Among 11 crystals that contain nitrogen, we seek one with a band gap of 1.01 eV ± 0.10 eV, computing candidates in turn with HSE06 using the unnamed plane-wave code. Structures were relaxed beforehand with PBE.

The table gives the known mean atomic mass of every candidate.

```
candidate	mean atomic mass (u)
Sc2GaN3 (Immm)	34
LaY4N5 (R-3m)	56
ScAlIn2N4 (P2/m)	45
Y2Sc2AlIn3N8 (P2)	47
Si2Ge3SnN8 (Pm)	36
CrW2N3 (Cm)	77
Mg2Zn2Si4P5N3 (P1)	31
Y3AlN4 (R-3m)	44
Sc2Al3BN6 (P3m1)	22
Al2GaInN4 (P3m1)	37
Zr3Si3N8 (Imm2)	34
```

For crystals that contain nitrogen, earlier results link a higher mean atomic mass mostly to a smaller band gap. This guides the selection. The calculation begins with Mg2Zn2Si4P5N3 and yields 1.97 eV. The result exceeds the target. Next is ScAlIn2N4, with a higher mean atomic mass of 45 u, which yields 1.86 eV. This is too high, so a crystal with a higher mean atomic mass follows: LaY4N5 (56 u), giving 0.97 eV. This crystal is the one sought, and the search ends.